Finding the strain along [010] under uniaxial stress that gives La3Sc (Imm2) the wanted mean nearest-neighbour distance

At which strain along [010] under uniaxial stress does the mean nearest-neighbour distance of La3Sc (Imm2) reach 3.476 Å, within 0.002 Å? I answer this question with r2SCAN calculations in the unnamed plane-wave code. For this question, I am limited to -2.4, -1.2, 0, +1.2 and +2.4 %.

At 0 % the calculation gives 3.487 Å.
My result is too high at this point. Since stretching a crystal usually moves its atoms apart, the next setting should be -2.4 %. It gives 3.464 Å.
From the last two runs, a straight line suggests about -1.1 %. I take -1.2 %, the nearest available setting, which gives 3.476 Å.
The result is close enough to the target, so I end the search after three runs.